The task is to find, among 11 crystals that contain germanium, a crystal whose Debye temperature is 298.64 K within 10.00 K. Each candidate is calculated in turn with PET-OMat-S, using UPET 0.3.1.

We begin with the mean nearest-neighbour distance of each candidate, known from previous calculations and set out below.

```
candidate                   mean nearest-neighbour distance (Å)
GdYGe2 (Amm2)                                            2.8504
Ge8Se5S3 (C2/m)                                          2.7661
HfMn3Fe3SiGe5 (P2)                                       2.5099
Ir2SiGe (P2_1/m)                                         2.4473
Si4Ge (C2/m)                                             2.3755
TaV2Ge6 (C222)                                           2.6075
RbGeBr3 (cubic perovskite)                               3.0206
GaNi9Ge2 (P-3m1)                                         2.5169
Ge11Pb5 (P3m1)                                           2.6300
ZrPdGe (half-Heusler)                                    2.6726
Si3Ge3N8 (C2)                                            1.7729
```

We are guided by earlier results for crystals that contain germanium: within this group, a larger mean nearest-neighbour distance mostly goes with a lower Debye temperature. Starting with Ir2SiGe, the calculation gives 321.58 K. Too high, so a larger mean nearest-neighbour distance is wanted. We take HfMn3Fe3SiGe5 (2.5099 Å), which yields 440.90 K. Against expectation, HfMn3Fe3SiGe5 moves us away from the target, so the mean nearest-neighbour distance alone cannot guide the choice. We go on. To bring the value down, we move to Ge8Se5S3, whose mean nearest-neighbour distance of 2.7661 Å is larger. Its result is 302.01 K. This crystal is therefore the one we wanted, found after three runs.